For SiC3 (P-4m2), we need the biaxial strain in the (001) plane at which its mean nearest-neighbour distance comes to 1.6754 Å within 0.0020 Å. We find it with PET-OMAD-S runs in UPET 0.3.1. Runs can only be done at -2, -1, 0, +1 and +2 %.

A first run at 0 % returns 1.6848 Å. Next comes -2 %, chosen because stretching a crystal usually moves its atoms apart and the value so far is too high. This run gives 1.6642 Å. Drawing a straight line through the last two points puts the target near -0.9 %. We run the closest available setting, -1 %, and get 1.6745 Å. That is close enough to the target of 1.6754 Å, and the search stops here.